Search over the biaxial strain in the (001) plane for a target volume per atom of Sc5InN6 (C2/m)

The aim is a volume per atom of 11.480 Å³ for Sc5InN6 (C2/m), within 0.030 Å³. The biaxial strain in the (001) plane required is searched for with PET-OMAD-S in UPET. No settings other than -1.6, -0.8, 0, +0.8 and +1.6 % were considered in the runs.

At 0 %, the first run yields 11.373 Å³. The result is too low, and stretching a crystal usually gives it more volume. The next setting is therefore +1.6 %, for which 11.625 Å³ is obtained. A straight line through the last two runs reaches the target at about +0.68 %. The nearest available setting, +0.8 %, gives 11.498 Å³. The target of 11.480 Å³ is met within the tolerance, and the search is stopped.

All runs described above are listed below in the order in which they were made.

```
strain (%)  volume per atom (Å³)
0                         11.373
1.6                       11.625
0.8                       11.498
```